The volume per atom of ScGaSi2O7 (C2) as a function of pressure

At what pressure is the volume per atom of ScGaSi2O7 (C2) equal to 10.6 Å³, within 0.1 Å³? We settle this with PBEsol calculations in VASP. Only the settings 0, 5, 10 and 15 GPa can actually be computed here.

Starting at 0 GPa, we obtain 10.9 Å³.

The current value is too high. From physics, pressure lowers the volume per atom, so the search moves on to 5 GPa. The result is 10.6 Å³. This is within the tolerance, and no further runs are needed.